Which share of Na replaced by Li gives Na3Sb (P6_3/mmc) the lattice parameter a I want

This page records a search for the share of Na replaced by Li that brings the lattice parameter a of Na3Sb (P6_3/mmc) to 5.239 Å (tolerance 0.030 Å), using LDA in SIESTA 5.4.2. The only settings available for runs are 0, 33.3, 66.7, 83.3 and 100 %.

I began with 83.3 % and got 4.656 Å. The value is below the target. To see which direction raises it, I ran 33.3 % next and got 5.101 Å. That step went the right way but not far enough, so I went further, to 0 %. It gives 5.225 Å. This run meets the target. The answer is 0 %, giving 5.225 Å.